For GaAs (wurtzite), we look for the biaxial strain in the (11-20) plane that gives a strain normal to the plane of 1.907 % within 0.200 %. Each run is a calculation with HSE06 in VASP. Only the settings -3, -1.5, +1.5 and +3 % can be used in the calculations.

The run at +1.5 % serves as a starting point and gives −0.698 %. Because the current value is too low and a crystal that is stretched in a plane usually gets thinner across it, the setting is moved accordingly. The run at −3 % gives 1.958 %. The result falls within the tolerance, and the search stops after two runs. By interpolation, the setting giving exactly 1.907 % is about −2.91 %.